We wish to identify which of 13 crystals that contain copper comes within 10.00 GPa of an elastic constant C11 of 315.98 GPa. Each candidate is calculated separately in the unnamed plane-wave code with r2SCAN. The following table gives the volume per atom for every candidate. These values were obtained in earlier calculations.

```
candidate      structure  volume per atom (Å³)
CuO          zinc blende                 11.11
AlCuO2          P6_3/mmc                  9.89
TiAlCu2             P4mm                 13.57
GaCoCuRu            P4mm                 12.35
Al4Co2CuRu        I4/mmm                 12.18
Cu2SiSnP4            I-4                 19.31
CuAgPt      half-Heusler                 16.55
NiCuAgSn           F-43m                 14.90
FeCu3S4            P-43m                 18.90
Zn2AlCu5          I4/mmm                 12.25
ZnCu2Ag          Heusler                 13.49
LiCuIBr             P3m1                 26.73
ScCu           CsCl type                 16.93
```

It helps to know a trend seen in earlier results for crystals that contain copper: a larger volume per atom usually comes with a lower elastic constant C11. We rely on this trend when picking candidates.

Our starting candidate is CuAgPt, whose elastic constant C11 is found to be 175.15 GPa.

The result falls short of the target. Following the rule of thumb, we move to a smaller volume per atom and calculate AlCuO2, whose volume per atom is 9.89 Å³. The result is 319.01 GPa.

This is the crystal we were looking for, and the search ends here after two runs.